Task: among 12 crystals of three elements, find one with a transverse speed of sound of 2.3 km/s ± 0.1 km/s. Candidates are calculated one by one with PET-OMAD-S in UPET 0.3.1.

The mean nearest-neighbour distance of each candidate, taken from earlier calculations, is listed below.

```
candidate  structure  mean nearest-neighbour distance (Å)
Al2AsN          P3m1                               2.0530
Y3Mg2Sn        P-3m1                               3.1541
CdCO3           R-3c                               1.4920
GaIn3Sb4         R3m                               2.7544
Ta4As3P           C2                               2.5575
Al3As2P           Cm                               2.4051
Zn2TeSe        P-4m2                               2.5066
In2TeC          R-3m                               2.5878
Zr3NbC4        Pm-3m                               2.3034
TaNb2Ru3      P4/mmm                               2.6995
Si5Ge7Sn2       Imm2                               2.4249
WMo2N3            Cm                               2.1539
```

In earlier results for crystals of three elements, the transverse speed of sound is mostly lower where the mean nearest-neighbour distance is larger. This was taken as a guide for the search among crystals of three elements.

The first candidate is Zr3NbC4. Its transverse speed of sound comes out as 4.7 km/s. To bring the value down, Y3Mg2Sn is calculated (mean nearest-neighbour distance 3.1541 Å, larger): 2.3 km/s. This matches the target within the tolerance, and the search ends with this crystal.